For NiPd (WC type), we seek the biaxial strain in the (10-10) plane that brings the in-plane stress to −3.68 GPa, allowing a deviation of 0.30 GPa. The values come from the chgnet package calculations with CHGNet 0.3.0. Calculations are available at -1.5, -0.75, +0.75 and +1.5 % and at no other settings.

The first run, at −0.75 %, gives −1.74 GPa. It is known that more stretching needs more tensile stress. Given a value that is too high, the search turns to −1.5 %, where the result is −3.49 GPa. Since this falls within the tolerance, the search is complete.